# Identifying a crystal with a specified longitudinal speed of sound among crystals that contain aluminium

A search was undertaken among 12 crystals that contain aluminium for a longitudinal speed of sound of 4.248 km/s, within 0.200 km/s. Candidates are treated individually, with PET-OMAD-S in UPET 0.3.1.

Earlier calculations provide the volume per atom for every candidate, as set out in the following table.

```
candidate,structure,volume per atom (Å³)
ZnAlInSe4,I-4,24.8
YAl2GaN4,C2/m,10.1
AlGa3Sb4,P-4m2,28.7
Al2Ga4PN5,P3m1,12.2
Al3As2P,Cc,22.0
La3AlN,Pm-3m,26.0
YAlIn2N4,Pm,14.6
Sc2AlC2,I4/mmm,13.5
Sc2AlIn2N5,R-3m,11.1
AlGa2In3Sb6,P1,31.5
HgAl2Se4,spinel,22.7
ZnAl2Se4,spinel,21.0
```

Earlier results for crystals that contain aluminium show that those with a larger volume per atom mostly have a lower longitudinal speed of sound, and this guides the choice of candidates.

The first candidate is YAl2GaN4, whose longitudinal speed of sound comes out as 8.082 km/s.

The last result is too high, so a crystal with a larger volume per atom was taken next: La3AlN, with a volume per atom of 26.0 Å³. It gave 4.236 km/s.

As this agrees with the target of 4.248 km/s, the crystal in question is the one sought, found after two runs.